## Finding the biaxial strain in the (111) plane that gives Na3ClO (Pm-3m) the wanted strain normal to the plane

For Na3ClO (Pm-3m), I'm looking for the biaxial strain in the (111) plane that gives a strain normal to the plane of -1.3 % ± 0.1 %, using PBEsol in VASP 6.6.1. The runs are limited to the following settings: -2, -1, +1 and +2 %.

Starting point +1 %, result -0.7 %. A crystal that is stretched in a plane usually gets thinner across it. Given that the value is too high, +2 % is the sensible next setting, and it gives -1.3 %. That meets the target of -1.3 % within the tolerance. The search is finished.